The question here is at which strain along [001] under uniaxial stress the volume per atom of TiAlRu (Amm2) reaches 15.070 Å³, within 0.020 Å³. Calculations with PBEsol in VASP answer it. One thing to be aware of is that the setting cannot be varied freely. Runs are possible at -3, -1.5, 0, +1.5 and +3 % and at no other values.

I started at +3 %, which gives 15.316 Å³. The current result is too high, and stretching a crystal usually gives it more volume. Putting those two together, the next setting to try was 0 %. It gave 15.153 Å³. The last two points, joined by a straight line, hit the target at about −1.5 %. The nearest setting to that is −1.5 %, which comes out at 15.071 Å³. This is close enough to the target of 15.070 Å³, and the search ends after three runs.